The question was at which biaxial strain in the (001) plane the volume per atom of MgZnCdO3 (Cm) reached 13.809 Å³, within 0.008 Å³. I answered it with calculations using MACE-MPA-0 in MACE. The set of settings open to calculation was 0, +0.5, +1 and +1.5 %, and nothing else.

I started at 0 %, which gave 13.752 Å³. Since stretching a crystal usually gives it more volume and the current value was too low, the next run went to +1 %. That run gave 13.864 Å³. A straight line through the last two runs reached the target at about +0.51 %. The nearest available setting was +0.5 %, which gave 13.809 Å³. With that run inside the tolerance, the search was complete after three runs.